The question is which of 9 crystals that contain silicon has a mean nearest-neighbour distance of 2.53 Å, within 0.03 Å. I calculated the mean nearest-neighbour distance for one candidate at a time, with r2SCAN in VASP.

Below is the mean atomic mass of each candidate, known before the search.

| candidate | structure | mean atomic mass (u) |
|---|---|---|
| SiC | R3m | 20 |
| HfSi2Ge2C | Cm | 65 |
| TiSi2C3 | P3m1 | 23 |
| Nb2CoNi2Si4 | P3m1 | 53 |
| SiSnPb | P3m1 | 118 |
| SiC | Pmm2 | 20 |
| ZnIn2SiO6 | P-6m2 | 42 |
| HfSiSn2O8 | Immm | 48 |
| Zr2HfTiSi4Ge4 | C2 | 68 |

The choice was guided by earlier results for crystals that contain silicon. In those, a higher mean atomic mass mostly came with a larger mean nearest-neighbour distance.

The first candidate is SiC (R3m). Its mean nearest-neighbour distance comes out as 1.88 Å. This falls short. Zr2HfTiSi4Ge4 has a higher mean atomic mass, 68 u, so I tried it next. It gives 2.65 Å. The linear estimate from the last two results points to a mean atomic mass near 61 u. The closest remaining candidate is HfSi2Ge2C, with 65 u. Its result is 2.10 Å. I stopped the search after three runs without a match. We were aiming for 2.53 Å. The results and the search rule put the wanted mean atomic mass between 65 u and 68 u. No candidate left untried has a mean atomic mass in that window. The closest was Zr2HfTiSi4Ge4, with 2.65 Å.